# Tuning AlCdSbTe (R3m) to a target lattice parameter c by way of the share of Al replaced by Ga

Goal: find the share of Al replaced by Ga at which the lattice parameter c of AlCdSbTe (R3m) reaches 7.868 Å, within 0.001 Å. Calculations with PET-MAD-S 1.6 in UPET answer this. We can run at 0, 33.3, 66.7 and 100 %, nothing in between.

The first run, at 66.7 %, gives 7.879 Å. Too high. With one point the direction is unknown, so the next run is at 100 %, giving 7.882 Å. Reversing direction, the run at 33.3 % gives 7.874 Å. The last step went the right way but not far enough, so the next run is at 0 %, further on. It gives 7.868 Å. Close enough to 7.868 Å, and the search stops here.